The aim was to find the biaxial strain in the (100) plane at which the mean nearest-neighbour distance of LiBiO2 (P4mm) came to 2.0599 Å, within 0.0020 Å. The runs used MACE-MPA-0+D3(BJ) in MACE. Only a fixed set of settings was available for the simulations: 0, +1.5, +3 and +4.5 %.

A first calculation at 0 % yielded 2.0631 Å.

The first run had used the setting at one end of the range, and its value came out too high. That left only settings on one side, so the next run used +1.5 %, which gave 2.0550 Å.

Neither of the two neighbouring settings, 0 % and +1.5 %, gave a result within the tolerance, even though 2.0599 Å lay between their values. The best of them was 0 %, with 2.0631 Å. A straight line between the two results met the target at roughly +0.6 %.